At what biaxial strain in the (100) plane does Zn2CdO3 (Imm2) reach a density of 5.90 g/cm³, to within 0.01 g/cm³? I run PBE calculations in VASP to answer that. The available runs cover -0.75, 0, +0.75 and +1.5 %, with nothing in between.

Starting at 0 %, I get a value of 5.85 g/cm³. At this point the result is too low, and stretching a crystal usually lowers its density. That points to −0.75 %, and the run there gives 5.90 g/cm³. This meets the target 5.90 g/cm³ within the tolerance, so no further runs are needed.